## Screening point defects in crystals that contain carbon for a given gap between filled and empty levels

Question: which of 12 point defects in crystals that contain carbon reaches a gap between filled and empty levels of 4.006 eV, within 0.080 eV? I compute candidates one by one using PBEsol in the unnamed plane-wave code. Earlier calculations give the change in volume per atom of each candidate:

```
candidate	crystal structure	defect	change in volume (%)
ZnCN2	I-42d	Se-doped, cell of 32 atoms	4.713
LiH3C3N3ClO3	R3m	Se-doped, cell of 56 atoms	2.193
Y2CN2O2	P6_3/mmc	Si-doped, cell of 42 atoms	1.766
ZrSiC2	P6_3mc	Ta-doped, cell of 32 atoms	-1.013
Al2TeC	R3m	Si-doped, cell of 64 atoms	0.001
TiSiC2	R3m	Al-doped, −1% biaxial strain in the (0001) plane, cell of 64 atoms	0.155
CuBC4N4	P-43m	Bi-doped, cell of 40 atoms	3.967
AgBC4N4	P-43m	Ga-doped, cell of 40 atoms	5.332
Si2Ge2SnC	P3m1	P-doped, −2% biaxial strain in the (0001) plane, cell of 24 atoms	-0.416
SiC	P6_3mc	4.17% Ge	3.429
K2PtC2	P-3m1	P-doped, cell of 30 atoms	3.864
CsAgC2	P4_2/mmc	As-doped, cell of 32 atoms	-0.588
```

I rely on a trend from earlier results for point defects in crystals that contain carbon: those whose change in volume per atom is larger mostly have a gap between filled and empty levels that is larger.

My first run is for Se-doped ZnCN2. The gap between filled and empty levels is 0.675 eV. That is too low, so I turn to a crystal with a larger change in volume per atom: Ga-doped AgBC4N4, at 5.332 %. It gives 4.038 eV. This is the crystal I was looking for, so the search ends here.